## Matching a target minimum optical phonon frequency of WSi2 (I4/mmm) through adjustment of the biaxial strain in the (001) plane

For WSi2 (I4/mmm), the biaxial strain in the (001) plane is to be found at which the minimum optical phonon frequency equals 268 cm⁻¹ within 1 cm⁻¹. To this end, a series of calculations is performed in VASP with PBEsol. Runs were possible at -1.5, -1, -0.5 and 0 % only, and the discussion below is confined to these settings.

A first run is made at 0 %, yielding 262 cm⁻¹.

The value obtained at the extreme setting used first is too low. This leaves only the settings on one side to be examined, beginning with -0.5 %, for which the calculation gives 268 cm⁻¹. The deviation from the target is within the tolerance. The search is accordingly complete after two runs.